Here we have 14 crystals of three elements, and we want the one whose minimum direct gap is 0.494 eV, give or take 0.100 eV. The minimum direct gap of each candidate gets calculated with PBEsol+D3(BJ) in VASP, one after the other. Before any of these calculations, the crystal structures had been relaxed with r2SCAN, which is another method. For every candidate, we already know the mean atomic mass, listed here:

| candidate | structure | mean atomic mass (u) |
|---|---|---|
| Ca2SiO4 | I4/mmm | 24.6 |
| Al2GaAs3 | P3m1 | 58.1 |
| AlGa4As5 | Cm | 68.0 |
| AlBN2 | R3m | 16.5 |
| NaBiTe2 | I4_1/amd | 121.8 |
| La2SO2 | P-3m1 | 68.4 |
| GaAlAs2 | Cm | 61.6 |
| AlCuO2 | P6_3/mmc | 30.6 |
| AlInP2 | I-42d | 50.9 |
| Al4GaAs5 | Cm | 55.2 |
| GaCuTe2 | I-42d | 97.1 |
| CaBe2As2 | P-3m1 | 41.6 |
| SrBi2O6 | P-31m | 66.8 |
| MgZnO2 | Pmc2_1 | 30.4 |

Because earlier results for crystals of three elements show a higher mean atomic mass mostly paired with a smaller minimum direct gap, the mean atomic mass guides which candidate to try.

Starting with Al2GaAs3, we get a minimum direct gap of 1.068 eV. That is too high, so a crystal with a higher mean atomic mass comes next: La2SO2, with a mean atomic mass of 68.4 u. It gives 3.089 eV. Here the rule of thumb fails, since La2SO2 ends up further from the target, so something besides the mean atomic mass plays a part. To bring the value down, we take NaBiTe2, a crystal with a higher mean atomic mass of 121.8 u. The result is 0.444 eV. Here we have it: this crystal is the one we wanted.